**Finding the pressure at which Li2TaNbO6 (Fm-3m) reaches a given band gap**

We wish to determine the pressure for which Li2TaNbO6 (Fm-3m) has a band gap of 2.016 eV, allowing a tolerance of 0.005 eV. Each trial is a calculation with PBEsol, carried out in Quantum ESPRESSO. Calculations are available only at the following settings: 0, 2.5, 5, 7.5 and 10 GPa.

At 0 GPa, the initial run gives 1.972 eV. The first run was placed at one end of the range of settings, and its result came out too low. Only settings on one side are left to try, so the search moves to 2.5 GPa, which gives 1.999 eV. From a linear estimate based on the last two runs, the target should be reached at about 4.1 GPa. The run at 5 GPa, the nearest possible setting, gives 2.025 eV. No available setting meets the target of 2.016 eV. It lies between the results for the neighbouring settings 2.5 GPa and 5 GPa, but both fall outside the tolerance. The nearest result is that for 5 GPa, namely 2.025 eV, and linear interpolation places the target at about 4.1 GPa.